We look for the pressure at which NaLaTi2O6 (Fm-3m) has a density of 5.25 g/cm³. A difference of 0.01 g/cm³ is allowed. The runs use PBEsol in Quantum ESPRESSO. Only a fixed set of settings can be used. These are 0, 1.5, 3 and 6 GPa.

We start at 0 GPa. The result is 5.11 g/cm³. With the value too low, and knowing that pressure raises the density, we choose 3 GPa. This run gives 5.18 g/cm³. By a straight line through the last two runs, the target lies near 6.0 GPa. The nearest setting is 6 GPa. It yields 5.25 g/cm³. The result lies within the tolerance of the target value. We stop.